## Which of the crystals that contain cadmium has the wanted formation energy

Let's find which of 12 crystals that contain cadmium reaches a formation energy of -0.4295 eV/atom, within 0.0700 eV/atom. The formation energy of each candidate comes from PBEsol+D3 in SIESTA 5.4.2, one at a time.

Each candidate's volume per atom is already known from earlier calculations, and the table shows them.

```
candidate	volume per atom (Å³)
Cd2SeS (P3m1)	26.061
Cd2PbS3 (I-4m2)	27.049
ZnCdO2 (P3m1)	13.813
Cd2HgS3 (I-4m2)	23.984
Mg3Cd4Te6Se (Cm)	31.706
KCdF3 (cubic perovskite)	16.708
CdPbI4 (P3m1)	36.668
Cd2HgTe3 (Pm)	33.541
CdCu2SiSe2S2 (Fmm2)	20.095
BaSrCd4P4 (C2/m)	23.441
Cd2HgTe2Se (I-4m2)	31.899
Mg2ZnCdO4 (Pm)	12.739
```

For crystals that contain cadmium, the volume per atom and the formation energy have mostly risen together in earlier results: a larger volume per atom, a higher formation energy. That tells us where to look next. We start with BaSrCd4P4, and its formation energy comes out at -0.6465 eV/atom. The value is below the target, so we move to Cd2SeS, with its larger volume per atom of 26.061 Å³. It gives -0.6143 eV/atom. We're under the target, so the next candidate should have a larger volume per atom. Cd2PbS3 has 27.049 Å³, and it comes out at -0.6218 eV/atom. Against what the rule of thumb suggests, Cd2PbS3 takes us further from the target, which shows the volume per atom isn't the whole story. We're under the target, so the next candidate should have a larger volume per atom. Mg3Cd4Te6Se has 31.706 Å³, and it comes out at -0.4981 eV/atom. That is within the tolerance, so this crystal is the one we were looking for, found after four runs.